Using MACE-MPA-0 in MACE, the density was computed candidate by candidate to find, among 10 crystals that contain holmium, one at 7.889 g/cm³ within 0.200 g/cm³. Each candidate is listed below together with its known mean atomic mass.

| candidate | structure | mean atomic mass (u) |
|---|---|---|
| HoAuSn | half-Heusler | 160.20 |
| HoOs2Ge2 | I4/mmm | 138.13 |
| HoOs2Sn2 | I4/mmm | 156.56 |
| HoGa3Cd2Co | P-4m2 | 93.98 |
| HoScSb2 | R-3m | 113.35 |
| HoAs | rock salt | 119.93 |
| HoB2 | P6/mmm | 62.18 |
| HoNiSb | half-Heusler | 115.13 |
| HoFe2Sn2 | I4/mmm | 102.81 |
| HoIr2Sn2 | I4/mmm | 157.36 |

Earlier results for crystals that contain holmium showed that those with a higher mean atomic mass mostly had a higher density. This trend guided the choice of candidates.

We began with HoFe2Sn2, which gave 8.659 g/cm³. The result exceeded the target, so a candidate with a lower mean atomic mass was calculated next. For HoGa3Cd2Co, with 93.98 u, the result was 8.012 g/cm³. The result met the target of 7.889 g/cm³ within the tolerance, and this crystal was taken as the one sought.